Search for a specified formation energy in crystals of three elements

This section identifies which of 12 crystals of three elements reaches a formation energy of −1.641 eV/atom to within 0.060 eV/atom. Each candidate is calculated in turn with PBEsol in VASP. For each candidate, the mean atomic mass is available in advance, as listed below.

| candidate | structure | mean atomic mass (u) |
|---|---|---|
| HfTa3N4 | P-6m2 | 97.2 |
| Cs2SiTe4 | P-1 | 114.9 |
| NaGaSe2 | I4/mcm | 62.7 |
| CuBiSe2 | R-3m | 107.6 |
| Sc3InO | Pm-3m | 53.1 |
| LiCdBi | P4/nmm | 109.4 |
| Sc5B2N7 | R3m | 24.6 |
| Ba3SrS6 | Imm2 | 69.2 |
| Ir7Si2Ge2 | P3m1 | 140.6 |
| Zr2TaAu | Ama2 | 140.1 |
| Hf3IrSi4 | Pm | 105.0 |
| NaSbO3 | Cmcm | 38.5 |

Earlier results for crystals of three elements link a higher mean atomic mass to a higher formation energy in most cases, and the candidates are chosen accordingly. We start with Zr2TaAu, which gives −0.286 eV/atom. Since the result exceeds the target, the next candidate has a lower mean atomic mass. This is Sc3InO (53.1 u), which gives −1.593 eV/atom. The search is thus complete after two runs, with this crystal as the result.